Using LAMMPS with EAM, runs for Ag (fcc) at different values of pressure are made until the density comes within 0.030 g/cm³ of 10.837 g/cm³. Of all possible settings, only 0, 2, 4 and 6 GPa can be used in a run.

Run 1, at 0 GPa, comes out at 10.472 g/cm³.

With the value too low and the fact that pressure raises the density, 4 GPa is the next setting to run. It yields 10.849 g/cm³.

That is within tolerance, so the search stops here.

An exact 10.837 g/cm³ would lie at roughly 3.87 GPa, by interpolation between the runs.